A crystal with a band gap of 0.740 eV, within 0.100 eV, was sought among 8 crystals that contain magnesium. The band gap was calculated for one candidate after another with r2SCAN+rVV10 in VASP 6.6.1. All structures used here had first been relaxed with r2SCAN. Known values of the mean atomic mass for all candidates are listed below.

| candidate | structure | mean atomic mass (u) |
|---|---|---|
| Mg6ZnO7 | I4/mmm | 23.1 |
| Mg2Cd3Ag3 | P-6m2 | 88.7 |
| MgCdGe2O4 | Pm | 43.2 |
| MgCdPb2O4 | Pm | 76.9 |
| Mg2Ge2Te3S3 | Cm | 67.3 |
| MgCu2S2 | I4/mmm | 43.1 |
| MgZnO2 | Fd-3m | 30.4 |
| MgCdSn2O4 | Pm | 54.8 |

For crystals that contain magnesium, a higher mean atomic mass has been found in earlier results to go mostly with a smaller band gap. The choice was guided by this.

The search was started with Mg2Ge2Te3S3, which gave 0.000 eV.

Too low a result was obtained, and the next candidate, MgCdSn2O4, was picked for its lower mean atomic mass of 54.8 u. Its result is 0.810 eV.

This crystal is therefore the one that was looked for, and the search was ended there.